### Band gap of Zn3CdSeS3 (R3m) as a function of share of Zn replaced by Mg

At which share of Zn replaced by Mg does the band gap of Zn3CdSeS3 (R3m) come to 2.0 eV, within 0.1 eV? Runs with WC in SIESTA were made to find out. The set of settings was fixed in advance at 0, 33.3, 66.7 and 100 %, so runs could be made at these values only.

The first run, at 33.3 %, gave 1.8 eV.

The value was too low. With only one run, the direction was unknown, so a second run followed at 66.7 %, giving 2.1 eV.

This was close enough to 2.0 eV, and the search was closed after two runs.

Interpolated between the runs, exactly 2.0 eV would have been reached at about 55.6 %.